## Strain along [111] under uniaxial stress at which SiC (zinc blende) attains the wanted volume per atom

Sought is the strain along [111] under uniaxial stress at which SiC (zinc blende) has a volume per atom of 10.365 Å³, within 0.030 Å³. Calculations with PBE in Quantum ESPRESSO 7.5 are used. Runs are restricted to -3, -1.5, 0, +1.5 and +3 %, and no other settings can be used.

A first run is made at 0 %, giving 10.488 Å³.

It is known that stretching a crystal usually gives it more volume. With the current value too high, -3 % was therefore chosen next, and 10.237 Å³ was obtained.

The linear estimate based on the last two runs is -1.5 %. Taking the nearest available setting, -1.5 %, yields 10.361 Å³.

With this, 10.365 Å³ is matched within the tolerance after three runs, and the search is closed.